**Tuning the volume per atom of Cd2TeS (P3m1) through the biaxial strain in the (0001) plane**

Our task concerns Cd2TeS (P3m1). We look for the biaxial strain in the (0001) plane at which its volume per atom is 29.31 Å³, within 0.04 Å³. The calculations use PBEsol and run in VASP. Keep in mind that only a few settings are available. They are -0.75, 0, +0.75 and +1.5 %.

At -0.75 %, the first calculation yields 29.05 Å³. The current value is too low. Here the physics helps, since stretching a crystal usually gives it more volume. The next setting is therefore +0.75 %. It gives 29.54 Å³. Let us use a straight line through the last two results. It suggests about +0.05 %. The closest setting we can run is 0 %. The result there is 29.30 Å³. With 29.30 Å³ at 0 %, we are within the tolerance. So 0 % is our result. The search needed three runs.